I looked for the strain along [001] under uniaxial stress at which BaTiO3 (P4mm) has a maximum zone-centre phonon frequency without LO shift of 535 cm⁻¹, within 1 cm⁻¹. The runs used PBEsol in VASP. Keep in mind that the settings are limited to -1, -0.5, 0, +0.5 and +1 %.

I started at 0 %. That gave 523 cm⁻¹.
That was below the target, and one run can't show the direction. A second run at +1 % gave 535 cm⁻¹.
This lies within the tolerance of the target. The search took two runs.